## A crystal of specified minimum direct gap from crystals that contain cadmium

Among 10 crystals that contain cadmium, one with a minimum direct gap of 0.99 eV, within 0.10 eV, is sought. Candidates are calculated one at a time with PBEsol in VASP 6.6.1. The formation energy of each candidate is known from earlier calculations:

| candidate | structure | formation energy (eV/atom) |
|---|---|---|
| Zn2CdSe2S | I-4m2 | −0.65 |
| Ta2CdO6 | C2/m | −2.53 |
| BeCdNCl | P3m1 | −0.32 |
| Mg3Zn3Cd2S8 | Cmm2 | −0.98 |
| YInCd2O5 | P6_3/mmc | −1.92 |
| CdSe | zinc blende | −0.56 |
| HfCdN2 | P3m1 | −0.91 |
| MgHfCdGeO6 | R3 | −2.40 |
| ZnCd5Se4S2 | P3m1 | −0.58 |
| BeCd2Se3 | Cc | −0.61 |

The choice is guided by earlier results for crystals that contain cadmium: where the formation energy is higher, the minimum direct gap is mostly smaller.

Starting with MgHfCdGeO6 gives 3.01 eV. This is too high, so a crystal with a higher formation energy comes next: HfCdN2, with −0.91 eV/atom. It gives 1.14 eV. A straight line through the last two results puts the target at a formation energy of about −0.79 eV/atom. Of those left, Zn2CdSe2S comes nearest (−0.65 eV/atom) and gives 1.02 eV. The result is within the tolerance, and this crystal is the one sought.